Which of these 11 crystals that contain hafnium has a formation energy of -3.0463 eV/atom, give or take 0.0900 eV/atom? We work through them one by one with r2SCAN+rVV10 runs in the unnamed plane-wave code.

Here is the mean atomic mass for every candidate, known before the search:

| candidate | mean atomic mass (u) |
|---|---|
| Hf2SiSnO8 (Cmm2) | 52.65 |
| HfZnO3 (R-3) | 58.37 |
| HfSnSeS3 (C2/m) | 78.73 |
| HfNb3O8 (Imm2) | 48.77 |
| Hf4Se3S5 (Cm) | 92.60 |
| Zr3HfSe12 (Cm) | 87.49 |
| Hf4C3O (Cmmm) | 95.75 |
| ZrHf2Pb3O9 (Pmm2) | 80.92 |
| HfSiO4 (I4_1/amd) | 45.10 |
| Sr2HfNbO6 (P4/mmm) | 54.26 |
| HfPdS4 (P2/m) | 68.86 |

Among crystals that contain hafnium, a higher mean atomic mass mostly goes with a higher formation energy in earlier results. We use that to guide the choice.

1. We started with HfSnSeS3. Its formation energy comes out at -1.1266 eV/atom.
2. Since the value exceeds the target, the next candidate is HfSiO4, whose mean atomic mass is lower at 45.10 u. Its result is -3.5097 eV/atom.
3. From a straight line through the last two results, we'd want a mean atomic mass near 51.64 u. Hf2SiSnO8 comes nearest (52.65 u) and gives -3.0242 eV/atom.

So this crystal is the one the search was after. Done after three runs.